Finding the pressure that gives Ta3Nb2Ru3 (R-3m) the volume per atom we want

For Ta3Nb2Ru3 (R-3m), we look for the pressure that brings the volume per atom to 15.983 Å³, within 0.040 Å³. Each run uses PBE in GPAW 26.7.0. Here the calculations cover 0, 3, 6 and 12 GPa and no other settings.

Our first try is at 0 GPa, and it comes out at 16.826 Å³. Right now we are too high. Here the physics helps: pressure lowers the volume per atom. That points us to 3 GPa, which gives 16.588 Å³.

A straight line through the last two runs hits the target at about 10.6 GPa. The nearest setting we can use is 12 GPa, and it gives 15.966 Å³. That is within the tolerance, so we stop here after three runs.